Question: which biaxial strain in the (100) plane gives GaIn3S4 (Cm) a density of 4.56 g/cm³, within 0.01 g/cm³? It is answered by runs with r2SCAN+D3(BJ) in GPAW 26.7.0. Results can be obtained for -2, -1, 0, +1 and +2 %, and for no other settings.

Run one is made at 0 % and gives 4.49 g/cm³.

So far the result is too low, and stretching a crystal usually lowers its density. This points to -1 % as the next setting. It gives 4.56 g/cm³. That result is close enough to the target of 4.56 g/cm³, and the search stops after two runs.